### Density among crystals of space group P-4m2

Which of 12 crystals of space group P-4m2 has a density of 8.854 g/cm³, within 0.200 g/cm³? The density is calculated with PBE in VASP, one candidate at a time. The mean atomic mass of each candidate, known beforehand, is listed here.

| candidate | mean atomic mass (u) |
|---|---|
| Co2SeS | 57.2 |
| MgHgS2 | 72.3 |
| MnFeNi3Pd3 | 75.8 |
| In4BiSb3 | 129.2 |
| Mn2CuAuAs2 | 86.7 |
| Si7Sn | 39.4 |
| Sc2Pd3Ru3C2 | 73.6 |
| La2ZnAgSb4 | 117.3 |
| CaZn5O6 | 38.6 |
| Mg4ZnCdAs4 | 57.5 |
| VSi5C6 | 22.0 |
| MnFeNi3Pt3 | 109.0 |

Within crystals of space group P-4m2, earlier results link a higher mean atomic mass to a higher density in most cases. Candidates are chosen with this in mind.

First, MnFeNi3Pt3 is calculated. Its density is 13.643 g/cm³.

Above target, so the search moves to Mg4ZnCdAs4, with a lower mean atomic mass (57.5 u), and obtains 4.519 g/cm³.

The last two results, on a straight line, place the target near a mean atomic mass of 82.0 u. We take Mn2CuAuAs2, the closest of the rest at 86.7 u, and obtain 8.837 g/cm³.

With this result the crystal in question is found, after three runs.